The band gap of crystals of space group Fm-3m and a search for a target value

This part looks for a crystal among 14 crystals of space group Fm-3m whose band gap is 4.92 eV, with a tolerance of 0.20 eV. Candidates are calculated one after the other with B3LYP, using VASP. Before these calculations, the crystal structures were relaxed with PBE, which is another method.

The following table gives the mean atomic mass of all candidates, which is known beforehand.

```
candidate  mean atomic mass (u)
SrCaSn2O6                    46
HfNiF6                       44
Cs3PBr6                      91
Tl3PBr6                     112
Sr2TiSnO6                    44
ZrNiF6                       33
Cs2SnI6                     127
Ba2HfTiO6                    60
K3PBr6                       63
Rb3PBr6                      77
Na2TaNbO6                    42
Cs2SnCl6                     66
K2TaNbO6                     45
TiNiF6                       28
```

For crystals of space group Fm-3m, previous calculations suggest that a higher mean atomic mass usually goes together with a smaller value of the band gap. The search made use of this trend.

1. For the first candidate, Cs3PBr6, the calculated band gap is 3.77 eV.
2. This is too low, so the next candidate has a lower mean atomic mass: Cs2SnCl6, with 66 u. It gives 4.19 eV.
3. Since the result is below the target, a crystal with a lower mean atomic mass is chosen next. This is SrCaSn2O6, whose mean atomic mass is 46 u, and it gives 3.05 eV.
4. The result for SrCaSn2O6 does not follow the rule of thumb and lies further from the target. This means that other things besides the mean atomic mass play a part, and the search goes on. Since the result is below the target, a crystal with a lower mean atomic mass is chosen next. This is TiNiF6, whose mean atomic mass is 28 u, and it gives 5.09 eV.

With this value inside the tolerance, this crystal is the one that was looked for.